### Finding the pressure that gives HgO (C2/c) a chosen lattice parameter c

Using UPET with PET-OMat-S+D3(BJ), we search for the pressure at which HgO (C2/c) reaches a lattice parameter c of 6.356 Å, within 0.020 Å. Calculations are available only at the following settings: 0, 1.5, 3, 4.5 and 6 GPa.

A first run at 1.5 GPa yields 6.541 Å. The value so far is too high. Since pressure usually shortens the lattice parameters, the next setting should lie on the side this indicates, so we try 4.5 GPa. It gives 6.350 Å. This lies close enough to the target, and we stop here.